Which of 11 carbon-doped crystals has a maximum gap near the Fermi level of 0.877 eV, within 0.070 eV? The maximum gap near the Fermi level is calculated with PBE in the unnamed code, one candidate at a time. Below is the distance to the site's neighbours for each candidate, as found in earlier calculations.

| candidate | crystal structure | defect | mean distance to neighbours (Å) |
|---|---|---|---|
| Al3GaIn2N6 | P3m1 | C-doped, cell of 36 atoms | 2.020 |
| Sc2InN3 | Immm | C-doped, cell of 30 atoms | 2.295 |
| InAlN2 | Cm | C-doped, cell of 36 atoms | 2.046 |
| Si3Ge3N8 | Cc | C-doped, cell of 28 atoms | 1.882 |
| AlGa3In2N6 | P3m1 | C-doped, cell of 36 atoms | 1.998 |
| Sc5InN6 | P2/m | C-doped, cell of 24 atoms | 2.286 |
| Y2ScInN4 | I-4m2 | C-doped, cell of 32 atoms | 2.403 |
| AlGa2In3P6 | Cm | C-doped, cell of 36 atoms | 2.173 |
| Ti4SN4O | Cm | C-doped, cell of 30 atoms | 2.015 |
| YSc5In2N8 | R3m | C-doped, cell of 48 atoms | 2.294 |
| Si3N4 | P6_3/m | C-doped, cell of 42 atoms | 1.819 |

Earlier results for carbon-doped crystals suggest that a larger distance to the site's neighbours usually comes with a smaller maximum gap near the Fermi level. The search uses this.

C-doped Si3Ge3N8 comes first. Its maximum gap near the Fermi level is 2.167 eV. That is too high, so the next candidate has a larger distance to the site's neighbours: C-doped AlGa2In3P6, at 2.173 Å. It gives 0.926 eV. This meets the target: C-doped AlGa2In3P6, with 0.926 eV. Total: two runs.